## Screening crystals that contain silicon for a target density

The target was a density of 7.0 g/cm³, within 0.2 g/cm³. The candidates were 11 crystals that contain silicon. I calculated one at a time, with SevenNet-0 in SevenNet.

The table lists the mean atomic mass of each candidate. These values were known beforehand.

\begin{tabular}{lr}
\hline
candidate & mean atomic mass (u) \\
\hline
Lu2HfSiO7 (Cm) & 60.8 \\
SiGeO4 (P6\_3mc) & 27.5 \\
SiO2 (rutile) & 20.0 \\
Si5Sn2C (Cm) & 48.7 \\
TiReSi (P-62m) & 87.4 \\
NiSi3P4 (I-42m) & 33.4 \\
ZrSiO4 (C2) & 30.6 \\
CoNiSi2 (Pmm2) & 43.4 \\
VSi3 (Pm-3n) & 33.8 \\
HfSi3O8 (P2) & 32.6 \\
TiSiC2 (P-4m2) & 25.0 \\
\hline
\end{tabular}

Earlier results for crystals that contain silicon show that those with a higher mean atomic mass mostly have a higher density. I used that to pick the next candidate.

1. The first run was for Si5Sn2C. It gave a density of 4.0 g/cm³.
2. The result was below the target. So I went to a higher mean atomic mass and chose Lu2HfSiO7 (60.8 u). That gave 7.1 g/cm³.

That matches 7.0 g/cm³ within the tolerance. This is the one. It took two runs.